Which of 12 crystals that contain lanthanum has a formation energy of −0.88 eV/atom, within 0.10 eV/atom? To find out, we calculate the formation energy for one candidate after another with PBE in Quantum ESPRESSO 7.5.

From previous calculations we already know the volume per atom of each candidate. These values are listed here.

```
candidate	structure	volume per atom (Å³)
CsLaBi	I4/mmm	47.35
La2ZnNiS6	R-3	20.03
La2Hf2O7	Fd-3m	14.45
LaAgSO	P3m1	22.46
LaPd3Se4	Pm-3n	22.60
LaCrGe3	P6_3/mmc	19.28
RbSrLaTeO6	F-43m	16.11
KLaSn2O6	P4/mmm	13.86
CsLaNi4As4	C2/m	19.97
LaLuY2O6	P3m1	14.13
La2YScO6	R3	14.90
La2Pb	P6_3/mmc	33.38
```

Among crystals that contain lanthanum, a larger volume per atom has mostly gone together with a higher formation energy in earlier results. We use this to choose the next candidate. For La2ZnNiS6, the first candidate, the calculation yields −1.18 eV/atom. Below target. The next choice is LaAgSO, with a larger volume per atom of 22.46 Å³. Its result is −1.73 eV/atom. The result for LaAgSO moved away from the target, against the rule of thumb, so the volume per atom is clearly not all that counts. The search continues. Because the result is too low, we choose La2Pb next, whose volume per atom of 33.38 Å³ is larger. Its value is −0.47 eV/atom. That is too high, so a crystal with a smaller volume per atom is next: LaPd3Se4, whose volume per atom is 22.60 Å³. It gives −0.85 eV/atom. With this result the search is complete, as this crystal is the one we set out to find.